# Which biaxial strain in the (001) plane brings the density of LuZn (CsCl type) to its target value

Our aim was to locate the biaxial strain in the (001) plane at which LuZn (CsCl type) has a density of 9.759 g/cm³, allowing a deviation of 0.020 g/cm³, and we did this through a series of r2SCAN calculations in GPAW. Our runs are restricted to -2.4, -1.6, -0.8 and 0 %, which means any answer must come from among these points.

The search opened with a run at 0 %, which gave 9.641 g/cm³. The value obtained so far was too low, and since stretching a crystal usually lowers its density, the search moved to -1.6 %, which gave 9.796 g/cm³. The results at -1.6 % and 0 % lie on either side of the target, so we continued at -0.8 %, between them, obtaining 9.714 g/cm³. The search ended without a setting that meets the tolerance. The target of 9.759 g/cm³ lies between the results for the neighbouring settings -1.6 % and -0.8 %, but neither comes close enough, and the nearer of the two is -1.6 % with 9.796 g/cm³. A straight line between the two results reaches the target at about -1.24 %.

The runs discussed in this report are summarised below, arranged in the order in which they were performed.

\begin{tabular}{lr}
\hline
strain (\%) & density (g/cm³) \\
\hline
0 & 9.641 \\
-1.6 & 9.796 \\
-0.8 & 9.714 \\
\hline
\end{tabular}